Control of the mean nearest-neighbour distance of LaAlO3 (cubic perovskite) by pressure

This search seeks the pressure at which the mean nearest-neighbour distance of LaAlO3 (cubic perovskite) equals 2.0547 Å within 0.0020 Å, computed with PET-OMAD-S in UPET. Calculations are available only at 0, 3, 6, 9 and 12 GPa.

The run at 12 GPa returns 2.0167 Å. With the value too low, the next step follows from physics: pressure usually brings the atoms closer together. Hence 6 GPa, giving 2.0334 Å.

A straight line through the last two runs reaches the target at about −1.7 GPa. The nearest available setting, 0 GPa, gives 2.0541 Å. The result lies within tolerance, so the search stops after three runs.